The search covers 13 crystals that contain oxygen. The target is a minimum direct gap of 7.5 eV with a tolerance of 0.2 eV, and each candidate is calculated singly with HSE06@PBE in GPAW. All calculations start from structures that had been relaxed with PBEsol. The mean atomic mass is already known for every candidate. The table below lists it.

| candidate | mean atomic mass (u) |
|---|---|
| SiGe2SnO8 (C2) | 35.0 |
| Ba3P6N8O6 (P-3) | 35.0 |
| Sr2ZrPbO6 (Fm-3m) | 57.0 |
| SiO2 (I-4m2) | 20.0 |
| SiCO4 (P2) | 17.3 |
| ZrHfSiGeO8 (I-4m2) | 41.5 |
| Mg2SiSnO6 (R3) | 29.1 |
| HgPtO2 (P2_1/c) | 106.9 |
| Cd3Pb5O8 (Imm2) | 93.8 |
| Ca2ZrSnO6 (Fm-3m) | 38.6 |
| Ca3BiPO8 (R3m) | 37.6 |
| Sr2ZrHfO6 (I4/m) | 54.1 |
| ZnSiO3 (Cm) | 28.3 |

Earlier work on crystals that contain oxygen links the mean atomic mass to the minimum direct gap inversely. Where the mean atomic mass is higher, the minimum direct gap mostly falls. This guides the selection. The calculation begins with Sr2ZrHfO6 and yields 5.9 eV. The result is below the target. Moving to a lower mean atomic mass leads to SiGe2SnO8, whose mean atomic mass is 35.0 u. The calculation gives 4.8 eV. The result for SiGe2SnO8 moved away from the target, against the rule of thumb. The mean atomic mass is therefore not all that counts. The search goes on. Since the result is too low, a candidate with a lower mean atomic mass is chosen. SiCO4 has a mean atomic mass of 17.3 u and gives 8.7 eV. A linear estimate based on the two most recent results suggests a mean atomic mass of about 22.7 u. The nearest remaining crystal is SiO2, whose mean atomic mass is 20.0 u. It gives 7.5 eV. This crystal meets the target of 7.5 eV within the tolerance. Four runs were needed in total.